Among 14 crystals that contain zinc, one with a band gap of 2.19 eV, within 0.10 eV, was sought. Each candidate was calculated in turn with r2SCAN in VASP 6.6.1. Before these calculations, all structures were relaxed with PBEsol. The mean atomic mass of every candidate was already known and is listed below.

| candidate | mean atomic mass (u) |
|---|---|
| Zn2GaInNi4 (Pmmm) | 68.76 |
| Cs6ZnSnS6 (Cm) | 83.85 |
| Mg2ZnPd (P4/mmm) | 55.10 |
| MgZnCdS3 (C222_1) | 49.71 |
| Mg5Zn3O8 (I4/mmm) | 27.85 |
| Mg2Zn3SeS4 (R3m) | 45.20 |
| MgZnO2 (Pc) | 30.42 |
| ZnGa3 (Cu3Au type) | 68.64 |
| MgZnCu2 (Heusler) | 54.19 |
| ZnSiP2 (P4/mmm) | 38.85 |
| Zn2Be3Cd2Se7 (R3m) | 66.82 |
| TiZn2SnO6 (R3) | 39.33 |
| Zn4CdSe5 (I-4m2) | 76.88 |
| ZnHgTeSe (R3m) | 118.14 |

Candidates were chosen using a trend seen in earlier results for crystals that contain zinc, where a higher mean atomic mass mostly came with a smaller band gap.

1. The first candidate was Mg2ZnPd, with a band gap of 0.00 eV.
2. This was too low, so a crystal with a lower mean atomic mass came next: MgZnO2, with a mean atomic mass of 30.42 u. It gave 2.49 eV.
3. The straight line through the two latest results met the target at a mean atomic mass of about 33.39 u, and ZnSiP2, at 38.85 u, was the nearest candidate left. It gave 0.00 eV.

The search ended without a match. Based on the results obtained and the rule that guided the search, the wanted crystal was expected to have a mean atomic mass between 30.42 u and 38.85 u, but none of the untried candidates fell in that range. The closest result was that of MgZnO2, at 2.49 eV.